The density of Ta3Ru2 (P4/mmm) should come to 15.815 g/cm³, within 0.010 g/cm³. The question is which pressure achieves this, and PBEsol calculations in VASP 6.6.1 settle it. The calculations could be run only at 0, 1.5, 3 and 4.5 GPa.

At 0 GPa, the first calculation yields 15.558 g/cm³. A known effect guides the next step: pressure raises the density. The value so far is too low. So the search moves to 3 GPa. That run gives 15.733 g/cm³. A linear estimate from the last two runs puts the target near 4.4 GPa. We run at 4.5 GPa, the nearest setting. The result is 15.819 g/cm³. It lies within the tolerance of the target. No further run is needed.